Runs with PBE+D3(BJ) in SIESTA are used to find the biaxial strain in the (0001) plane at which MgZnTe2 (P3m1) reaches a mean nearest-neighbour distance of 2.707 Å. A deviation of up to 0.001 Å is accepted. Runs are possible only at -1.6, -0.8, 0, +0.8 and +1.6 %.

We start at +0.8 %. The result is 2.713 Å. The current value is too high. The next setting follows from physics, because stretching a crystal usually moves its atoms apart. We choose 0 %. It yields 2.707 Å. This is close enough to the target of 2.707 Å. The search is complete.